Finding the biaxial strain in the (010) plane that gives Ti2W3 (Fmmm) the wanted volume per atom

The question here is what biaxial strain in the (010) plane brings the volume per atom of Ti2W3 (Fmmm) to 15.74 Å³, to within 0.02 Å³. Calculations with r2SCAN in the unnamed code answer it. The settings we could run are -2.25, -1.5, -0.75 and 0 %. Nothing in between was computed.

Starting at 0 % gives 15.98 Å³. The value so far is too high. Since stretching a crystal usually gives it more volume, the next run goes to -1.5 %, which gives 15.73 Å³. Close enough to the target of 15.74 Å³. Done after two runs. If one wanted exactly 15.74 Å³, interpolation points to about -1.440 %.